We go through 11 crystals of space group I-42m that contain sulfur one at a time, computing the minimum direct gap with PBEsol in the unnamed plane-wave code, until one lands within 0.070 eV of 0.507 eV. Earlier calculations supply the formation energy of the candidates. They appear in the following table.

```
candidate  formation energy (eV/atom)
NbCu3S4                        -0.549
Mg2AlAgS4                      -1.103
Zn4TeSe2S                      -0.624
MgCu2SiS4                      -0.753
LiMg2InS4                      -1.187
Zn2InCuS4                      -0.670
Be2InCuS4                      -0.767
Zn2GaCuS4                      -0.724
Be2AlCuS4                      -0.954
Zn2AlCuS4                      -0.836
LiMg2GaS4                      -1.230
```

For crystals of space group I-42m that contain sulfur, earlier results link a higher formation energy to a smaller minimum direct gap in most cases. That guides which candidate comes next.

1. The calculation for Mg2AlAgS4, our first pick, gives 2.456 eV.
2. Above target, so a higher formation energy is next: NbCu3S4 (-0.549 eV/atom) gives 0.469 eV.

NbCu3S4 yields 0.469 eV, close enough to 0.507 eV. Done after two runs.